### Minimum direct gap of Al2AsP (P-4m2) as a function of shear strain between [100] and [001]

For Al2AsP (P-4m2), the shear strain between [100] and [001] is to be found at which the minimum direct gap equals 2.83 eV to within 0.01 eV. The question is answered by calculations with PBE0, using PySCF. The crystal structures had been relaxed with PBE before these calculations. No settings other than 0, +1.5, +3 and +4.5 % were considered in the calculations.

The first run, at 0 %, gives 2.94 eV. The extreme setting used first gave too high a value. Consequently, only the settings on one side were left to be tried, and the run with +3 % followed, yielding 2.83 eV. The target 2.83 eV is thereby reached within the tolerance, and no further runs were made.